For Hf (hcp), the isotropic strain giving a volume per atom of 22.08 Å³ within 0.10 Å³ is searched for, using r2SCAN as implemented in the unnamed plane-wave code. The settings considered here are restricted to -3, -2.5, -2, -1.5, -1, -0.5 and 0 %.

Starting at 0 %, the calculation gives 22.36 Å³.
It is known that a stretched lattice has more volume per atom. With the current value too high, the calculation was therefore repeated at −0.5 %, which yielded 22.03 Å³.
This lies within the tolerance, and the search was concluded after two runs.
Interpolated between the calculated points, exactly 22.08 Å³ would be obtained at approximately −0.424 %.